The task is to find, among 9 films with (10-11) faces, one with an ionisation energy of 4.70 eV to within 0.10 eV. Candidates are calculated one by one with PBE in GPAW. The table below lists the band gap for each candidate, taken from earlier calculations.

<table>
<tr><th>candidate</th><th>crystal structure</th><th>film</th><th>band gap (eV)</th></tr>
<tr><td>Si(10-11)</td><td>R-3</td><td>5.8 Å, H-capped</td><td>1.2</td></tr>
<tr><td>Hf2P2S(10-11)</td><td>P-3m1</td><td>6.2 Å</td><td>0.5</td></tr>
<tr><td>In2O3(10-11)</td><td>R-3c</td><td>4.6 Å</td><td>1.1</td></tr>
<tr><td>In2S3(10-11)</td><td>R-3c</td><td>8.2 Å</td><td>1.4</td></tr>
<tr><td>Al2O3(10-11)</td><td>R-3c</td><td>4.0 Å</td><td>3.4</td></tr>
<tr><td>BaCd2Sb2(10-11)</td><td>P-3m1</td><td>11.2 Å</td><td>0.5</td></tr>
<tr><td>C(10-11)</td><td>P6_3/mmc</td><td>4.8 Å, H-capped</td><td>3.0</td></tr>
<tr><td>CaZn2As2(10-11)</td><td>P-3m1</td><td>12.9 Å</td><td>0.8</td></tr>
<tr><td>TiO2(10-11)</td><td>P3_121</td><td>7.8 Å</td><td>3.4</td></tr>
</table>

Among films with (10-11) faces, a larger band gap has mostly gone with a higher ionisation energy in earlier results, and the choice is guided by this. Starting with BaCd2Sb2(10-11), one obtains 3.78 eV. The value lies below the target, so Si(10-11), whose band gap of 1.2 eV is larger, is calculated next, giving 4.74 eV. The result falls within the tolerance of the target, so this is the crystal being sought.